The task is to find which of 14 crystals that contain arsenic has a volume per atom of 16.9 Å³, to within 0.6 Å³. We work through the candidates one by one. The calculations use PBEsol in VASP.

The following table lists the mean atomic mass of the candidates, which is already known.

```
candidate      structure  mean atomic mass (u)
Al3In2SbAs4          R3m                  73.2
Cu3As           P6_3/mmc                  66.4
NbAsO4            Pna2_1                  38.6
Fe2AsBr              R3m                  66.6
Ga5As3N2            Imm2                  60.1
In8AsP7             Fmm2                  75.6
Ga2In3Sb3As2          Cm                  99.9
B5SbAs2P2           Imm2                  38.8
Al2InAsP4           P3m1                  46.0
GaAs           NiAs type                  72.3
Sr10As5Br4Cl        R-3m                  80.3
Al2Ga3InAs4N2         Cm                  58.8
RbKY2Cd2As4           Cm                  82.7
Ta2Nb3As5           C2/m                 101.5
```

I used a trend from earlier results for crystals that contain arsenic. In these, a higher mean atomic mass mostly comes with a larger volume per atom.

The first candidate is GaAs. Its volume per atom comes out as 18.9 Å³. The result is above the target. The next candidate should have a lower mean atomic mass. We choose Cu3As, at 66.4 u. It gives 13.5 Å³. The result is below the target. The next candidate should have a higher mean atomic mass. We choose Fe2AsBr, at 66.6 u. It gives 16.5 Å³. This is within the tolerance. So this crystal is the one, found after three runs.